For Al4AsP3 (R3m), we look for the shear strain between [1-100] and [0001] at which the mean nearest-neighbour distance comes to 2.3666 Å, allowing 0.0004 Å either way. We use r2SCAN+D3(BJ) in VASP for each calculation. Only the settings 0, +2.25, +4.5 and +6.75 % can be used for the runs, so we have to pick from this list.

The calculation at 0 % comes first and gives 2.3682 Å.

Here is what we know so far: the first run used the end of the range, and its value is too high. The remaining settings all lie on one side of it. Trying +2.25 % next, we get 2.3668 Å. We have hit the target of 2.3666 Å closely enough, so no more runs are needed. In total the search took two runs.